Picking a crystal with a set formation energy from crystals that contain tellurium

Here the task is to pick, out of 9 crystals that contain tellurium, one whose formation energy is -1.676 eV/atom, within 0.060 eV/atom. Each candidate is run separately with PET-OMAD-S in UPET.

The mean atomic mass is already known for every candidate, as listed below.

| candidate | mean atomic mass (u) |
|---|---|
| Zn6Te3Se2S (P3m1) | 80.4 |
| MgZnCd2Te4 (Pm) | 103.1 |
| Mg6HgTe7 (R3m) | 88.5 |
| Cs2HgSnTe4 (I-42m) | 136.9 |
| Bi2Te3 (R-3m) | 160.2 |
| Cd8Te3Se4S (P3m1) | 101.9 |
| Ca2TeSe (R-3m) | 71.7 |
| HgSnTeSe (P4/mmm) | 131.5 |
| Pb6Te5Se (P2/m) | 163.3 |

Going by earlier results for crystals that contain tellurium, those with a higher mean atomic mass mostly have a higher formation energy. This guides which one to try.

A first run on Cd8Te3Se4S yields -0.481 eV/atom.

Too high. Moving to a lower mean atomic mass, the next candidate is Ca2TeSe at 71.7 u, giving -1.840 eV/atom.

Based on a straight line through the previous two results, a mean atomic mass of about 75.3 u should do it. That makes Zn6Te3Se2S (80.4 u) the best choice left, and it gives -0.517 eV/atom.

After three runs, I have to report no hit. The guiding rule, together with what the runs gave, puts the mean atomic mass of the wanted crystal between 71.7 u and 80.4 u, with -1.676 eV/atom as the aim. No candidate left untried falls there. Nearest was Ca2TeSe, with -1.840 eV/atom.